### Finding the biaxial strain in the (001) plane that gives MgZnS2 (Cm) the wanted mean nearest-neighbour distance

I want to find the biaxial strain in the (001) plane at which MgZnS2 (Cm) has a mean nearest-neighbour distance of 2.3589 Å, to within 0.0010 Å. The runs use PBEsol in Quantum ESPRESSO. For reference, the settings that can be run are -1.2, 0, +1.2 and +2.4 %. Values in between cannot be computed directly.

I start at 0 %, which gives 2.3503 Å. So far the result is too low. It is known that stretching a crystal usually moves its atoms apart. That points to +1.2 % as the next setting, and it gives 2.3595 Å. This meets the target of 2.3589 Å within the tolerance, which ends the search. Between the runs, an interpolation puts the exact value of 2.3589 Å at about +1.12 %.